Search over 16 crystals that contain arsenic for a minimum direct gap of 5.858 eV, within 0.090 eV. Method: r2SCAN. Program: GPAW. One candidate per run. The calculations use structures relaxed beforehand with PBEsol.

The table lists the mean atomic mass of all candidates, known beforehand.

| candidate | structure | mean atomic mass (u) |
|---|---|---|
| AlIn2SbAs2 | Imm2 | 88.0 |
| AlGa2As3 | Imm2 | 65.2 |
| KAsF6 | R-3m | 28.5 |
| Al7As3P4 | Cm | 38.4 |
| Al6AsP5 | P3m1 | 32.6 |
| NaHgAs3O6 | R3 | 49.5 |
| BaCaLi2As2 | P-3m1 | 56.9 |
| AlIn2AsP2 | P3m1 | 65.6 |
| AlGa2As3 | I-4m2 | 65.2 |
| KZnAs | P-6m2 | 59.8 |
| MgSiAs2 | I-42d | 50.6 |
| Al2Ga4As5P | Cm | 61.5 |
| Ca2Si2AsP2Br3 | Cm | 51.3 |
| CsSr2AsI2 | P-6m2 | 106.1 |
| AlAs | zinc blende | 51.0 |
| ScAlAsP | Pmm2 | 44.5 |

For crystals that contain arsenic, earlier results indicate that the minimum direct gap is mostly smaller where the mean atomic mass is higher. The search uses this to decide which candidate to try.

The search starts with Al2Ga4As5P. The result is 1.467 eV. Too low, so the search moves to a lower mean atomic mass. KAsF6 has 28.5 u and gives 5.888 eV. This crystal meets the target. Done.